Calculations with PBE in the unnamed plane-wave code are used to find which of 12 crystals of space group P6_3/mmc reaches a density of 5.3 g/cm³, within 0.4 g/cm³. We go through the candidates one by one. Each candidate comes with a known mean atomic mass, as listed here.

```
candidate  mean atomic mass (u)
CsVH3                        37
Ba2Re                       154
BSe                          45
SiAs3                        63
SbSe                        100
TiW2                        139
CoW2                        142
PtMo3Ge                     111
Ni2Cu3                       62
CaCrSe3                      66
SrSi3                        43
Ru3P                         84
```

Earlier results for crystals of space group P6_3/mmc show that those with a higher mean atomic mass mostly have a higher density. We use this to guide the choice.

1. The search opens with CsVH3, whose density turns out to be 3.3 g/cm³.
2. We are below the target, so the next crystal should have a higher mean atomic mass. Ni2Cu3 fits, with 62 u, and gives 8.9 g/cm³.
3. Drawing a straight line through the last two results, we expect the target near a mean atomic mass of 46 u. The closest remaining candidate is BSe at 45 u, and it gives 5.6 g/cm³.

We are now within the tolerance, so this is the crystal the search was meant to find.